Which of 8 films that contain silicon reaches a work function of 4.6 eV, within 0.1 eV? Candidates are calculated one after another with PBE in VASP. Earlier calculations provide the following mean nearest-neighbour distances for the candidates.

<table>
<tr><th>candidate</th><th>crystal structure</th><th>film</th><th>mean nearest-neighbour distance (Å)</th></tr>
<tr><td>Mn2SiGe(100)</td><td>P2_1</td><td>4.6 Å</td><td>2.411</td></tr>
<tr><td>SiPbC2(11-20)</td><td>P6_3mc</td><td>8.5 Å</td><td>1.951</td></tr>
<tr><td>HfNi2Si2(100)</td><td>I4/mmm</td><td>7.5 Å</td><td>2.360</td></tr>
<tr><td>Hf2FeCoSi2(110)</td><td>–</td><td>8 Å, Fe at the surface</td><td>2.399</td></tr>
<tr><td>HfPtSi2(010)</td><td>Pmc2_1</td><td>13.6 Å</td><td>2.543</td></tr>
<tr><td>Ti3CuSi2(100)</td><td>–</td><td>10 Å, Cu at the surface</td><td>2.444</td></tr>
<tr><td>TiVSi4(110)</td><td>F222</td><td>8.1 Å</td><td>2.471</td></tr>
<tr><td>TaSi2(001)</td><td>Fddd</td><td>8.7 Å</td><td>2.572</td></tr>
</table>

Earlier results for films that contain silicon show that those with a larger mean nearest-neighbour distance mostly have a smaller work function. This guides the choice of the next candidate. First run: Mn2SiGe(100), giving 4.4 eV. To raise the value, HfNi2Si2(100) (mean nearest-neighbour distance 2.360 Å, so smaller) is tried: 4.7 eV. With this result inside the tolerance, this crystal is the answer. The search ends.